Our task concerns MgZn2O3 (Cm). We look for the biaxial strain in the (010) plane at which its minimum direct gap is 1.33 eV, within 0.01 eV. The calculations use PBE and run in GPAW 26.7.0. Only the following settings can be chosen for a run: -1, 0, +1 and +2 %.

First we try 0 %. We obtain 1.39 eV.
This value is too high. One run does not tell us which way to go. So we make a second run at +2 %, which gives 1.26 eV.
Let us use a straight line through the last two results. It suggests about +0.9 %. The closest setting we can run is +1 %. The result there is 1.33 eV.
This value lies within the tolerance. The search ends after three runs.